To establish the pressure at which the volume per atom of YTaO4 (P-4m2) equaled 10.90 Å³ to within 0.02 Å³, a series of PBEsol calculations was run in VASP 6.6.1. Only the settings 0, 2, 4 and 6 GPa were available for the calculations.

The search began at 0 GPa, which gave 11.24 Å³.

Because pressure lowers the volume per atom and the last result was too high, the search proceeded to 2 GPa. This run gave 11.13 Å³.

A linear estimate based on the last two runs gave about 6.2 GPa, and the next calculation was made at the nearest setting, 6 GPa. It gave 10.91 Å³.

With this value within the tolerance, the search ended.